### Finding a crystal with a set lattice parameter a among crystals of space group P-43m that contain arsenic

Aim: among 12 crystals of space group P-43m that contain arsenic, find one with a lattice parameter a of 5.79 Å (tolerance 0.03 Å). Each candidate is calculated in turn with PBE+D3(BJ), using CP2K 2026.2.

Each candidate's mean atomic mass, known beforehand, is listed below.

| candidate | mean atomic mass (u) |
|---|---|
| Ga4As3P | 67 |
| Al4AsP3 | 34 |
| GaIn3As4 | 89 |
| In4As3P | 89 |
| Ga4SbAs3 | 78 |
| In4AsP3 | 78 |
| In4Sb3As | 112 |
| Al4Sb3As | 69 |
| Ga4AsP3 | 56 |
| Ga3InAs4 | 78 |
| In4SbAs3 | 101 |
| Al4As3P | 45 |

Past results for crystals of space group P-43m that contain arsenic: where the mean atomic mass is higher, the lattice parameter a is mostly larger too. Choosing candidates on that basis.

Began with Al4AsP3 and got 5.51 Å. The value is too low, so the next pick has a higher mean atomic mass. Ga4AsP3, with 56 u, gives 5.52 Å. Too low, so next a crystal with a higher mean atomic mass: Ga4SbAs3 (mean atomic mass 78 u), which gives 5.82 Å. This is the crystal sought (target 5.79 Å). Search stopped after three runs.